AlBSb2 (P-4m2): strain along [110] under uniaxial stress required for a target mean nearest-neighbour distance

Calculations with PBE in VASP 6.6.1 serve to find the strain along [110] under uniaxial stress at which the mean nearest-neighbour distance of AlBSb2 (P-4m2) equals 2.4533 Å within 0.0007 Å. No settings other than -1.2, 0, +1.2 and +2.4 % were accessible to the calculations.

The first run, at 0 %, gives 2.4434 Å. It is known that stretching a crystal usually moves its atoms apart. As the current value is too low, the next run uses +1.2 % and gives 2.4479 Å. Drawn through the last two runs, a straight line meets the target at about +2.6 %. The next run is at +2.4 %, the nearest setting, and gives 2.4530 Å. This is close enough to the target, and three runs suffice.